At which pressure does the density of Ge5Se3S2 (C2/m) come to 5.115 g/cm³, within 0.006 g/cm³? Calculations with MACE-MPA-0, carried out in MACE 0.3.16, are used to answer this. A run may be performed at each of the settings 0, 0.5, 1 and 1.5 GPa, but at no other setting.

The search begins at 0 GPa, where the result is 5.078 g/cm³. It is known that pressure raises the density. As the value so far is too low, the next setting lies on the side this indicates, and the run at 0.5 GPa gives 5.117 g/cm³.

The target is thus met within the tolerance, and the search concludes after two runs. By interpolation between the runs, a value of exactly 5.115 g/cm³ corresponds to about 0.474 GPa.